## Search for the pressure that gives BiFeO3 (R3c) a target mean nearest-neighbour distance

At which pressure does BiFeO3 (R3c) have a mean nearest-neighbour distance of 2.0098 Å? A deviation of up to 0.0005 Å is accepted. The search uses r2SCAN calculations run in the unnamed code. Runs are possible only at the following settings: 0, 2.5, 5, 7.5 and 10 GPa.

The first setting is 5 GPa. It yields 2.0077 Å. The current value is too low. It is known that pressure usually brings the atoms closer together. The next setting is chosen on that basis. The run uses 0 GPa. It gives 2.0111 Å. By a straight line through the last two points, the target lies near 1.9 GPa. 2.5 GPa is the nearest setting available. It yields 2.0098 Å. This matches the target of 2.0098 Å closely enough. The search ends.